### Finding a chosen electron affinity among films that contain oxygen

Which of 13 films that contain oxygen has an electron affinity of 6.1 eV, within 0.2 eV? The electron affinity is calculated for one candidate at a time. The calculations use AM05 in SIESTA 5.4.2. The structures came from an earlier relaxation. That relaxation used r2SCAN.

For each candidate, the band gap has already been calculated. The values are collected below.

\begin{tabular}{lrrr}
\hline
candidate & crystal structure & film & band gap (eV) \\
\hline
Zn3SO2(110) & Cmc2\_1 & 15.3 Å & 1.82 \\
Y2Si2O7(010) & P2\_1/c & 10.8 Å & 4.36 \\
Ba2YNbO6(110) & Fm-3m & 8.9 Å & 2.38 \\
WO3(11-20) & P6/mmm & 8.7 Å & 0.58 \\
TiGeO4(001) & P2\_1/c & 4.9 Å & 2.29 \\
Ta2O5(010) & Pmmn & 19.5 Å & 0.90 \\
LaLuO3(11-20) & P3m1 & 5.6 Å & 3.01 \\
SiGeO4(001) & P2\_1/c & 7.0 Å & 2.91 \\
SiO2(001) & C2/c & 13.7 Å & 1.99 \\
LiNbO3(11-20) & R3c & 5.1 Å & 3.52 \\
ZrTiO4(010) & P2\_1/m & 3.8 Å & 4.03 \\
GeSnO4(100) & I-4m2 & 3.9 Å & 2.28 \\
LiBO2(010) & P2\_1/c & 10.9 Å & 5.66 \\
\hline
\end{tabular}

Earlier results for films that contain oxygen show a trend. Those with a larger band gap mostly have a smaller electron affinity. This guides the choice. The first calculation is for SiGeO4(001). It gives an electron affinity of 4.0 eV. That is too low. So the next crystal should have a smaller band gap. The choice is Ta2O5(010), with a band gap of 0.90 eV. It gives 4.5 eV. The result is below the target. A crystal with a smaller band gap is needed. WO3(11-20) has a band gap of 0.58 eV, and it gives 6.2 eV. The value lies within the tolerance. The crystal we wanted has been found.